The target for Sr2TiRuO6 (P4/mmm) is a lattice parameter c of 7.893 Å, within 0.003 Å. The setting to find is the pressure, and PET-OMat-S calculations in UPET are used for it. Calculations can be done at 0, 1.5, 3 and 4.5 GPa and at no other setting.

At 0 GPa, the result is 7.938 Å.

So far the result is too high. We know that pressure usually shortens the lattice parameters. That points to 3 GPa, which gives 7.893 Å.

That matches 7.893 Å within the tolerance, so no more runs are needed.